Our task is to find a crystal. It should have a formation energy of -0.734 eV/atom, within 0.050 eV/atom. The candidates are 12 crystals that contain niobium, and we calculate them one by one with PET-OMAD-S in UPET. Earlier calculations give the mean nearest-neighbour distance of each candidate. The table below lists these values.

| candidate | mean nearest-neighbour distance (Å) |
|---|---|
| Ta2NbN3 (P-6m2) | 2.210 |
| Ta2NbCN2 (Pm) | 2.089 |
| TiNbMo2Si8 (Pm) | 2.535 |
| TiNbAl12W2 (Pmmm) | 2.674 |
| HfNb3N4 (Pm-3m) | 2.203 |
| Ta4NbC5 (C2/m) | 2.206 |
| ZrNb3C4 (R-3m) | 2.242 |
| TiNbN2 (R-3m) | 2.128 |
| Hf3NbN4 (Cmmm) | 2.223 |
| TiTaNbRu3 (Amm2) | 2.664 |
| TaNbTe8 (P422) | 2.870 |
| NbGa2 (P6/mmm) | 2.630 |

Earlier work on crystals that contain niobium gives us a hint. If the mean nearest-neighbour distance is larger, the formation energy is mostly higher as well. We follow this hint when choosing.

First we calculate Ta2NbN3. The result is -1.356 eV/atom. This result is too low. So we pick a crystal with a larger mean nearest-neighbour distance. We choose TiNbMo2Si8, whose mean nearest-neighbour distance is 2.535 Å. It gives -0.448 eV/atom. This result is too high. So we pick a crystal with a smaller mean nearest-neighbour distance. We choose ZrNb3C4, whose mean nearest-neighbour distance is 2.242 Å. It gives -0.732 eV/atom. That is a match. The crystal meets the target of -0.734 eV/atom, and the search ends after three runs.